This study identifies, by calculation, the pressure required for the lattice parameter a of SiO2 (P3_221) to equal 4.7438 Å within 0.0090 Å. All runs use LDA as implemented in VASP 6.6.1. The settings considered here are limited to 0, 1.5, 3 and 4.5 GPa.

Starting at 0 GPa, we obtain 4.8773 Å.

The present value is too high. Because pressure usually shortens the lattice parameters, the appropriate next setting is 1.5 GPa, and this yields 4.8065 Å.

A straight line through the last two runs reaches the target at approximately 2.8 GPa. The nearest available setting, 3 GPa, gives 4.7476 Å.

As this matches 4.7438 Å within the tolerance, the procedure is complete after three runs.